We calculate the maximum zone-centre phonon frequency without LO shift of 16 crystals of space group Fmmm one after another, with EAM in LAMMPS, until one lands within 4.00 cm⁻¹ of 306.78 cm⁻¹. The table gives the known mean atomic mass of each candidate.

```
candidate  mean atomic mass (u)
Fe4Ni                      56.4
TiMo6                      89.1
Ta2Mo3                    129.9
Ta6W                      181.4
Ta2Mo                     152.6
TaMo6                     108.1
TiW6                      164.4
Fe3Co2                     57.1
Ti2W5                     145.0
WMo6                      108.5
W2Mo3                     131.1
W4Mo3                     146.2
TiW2                      138.5
W6Mo                      171.3
W2Mo                      154.5
AgW4                      168.6
```

Among crystals of space group Fmmm, earlier results show that a higher mean atomic mass mostly goes with a lower maximum zone-centre phonon frequency without LO shift. This guides the choice. The first candidate is W6Mo, with a maximum zone-centre phonon frequency without LO shift of 254.34 cm⁻¹. The result stays under the target. The next candidate, Ta2Mo3, has a lower mean atomic mass (129.9 u) and gives 265.34 cm⁻¹. The result falls short of the target. We move to a lower mean atomic mass and pick TiMo6 (89.1 u), which gives 286.86 cm⁻¹. The value is too low. Next comes Fe3Co2, with a lower mean atomic mass of 57.1 u, and it gives 307.01 cm⁻¹. This crystal meets the target of 306.78 cm⁻¹. The search ends after four runs.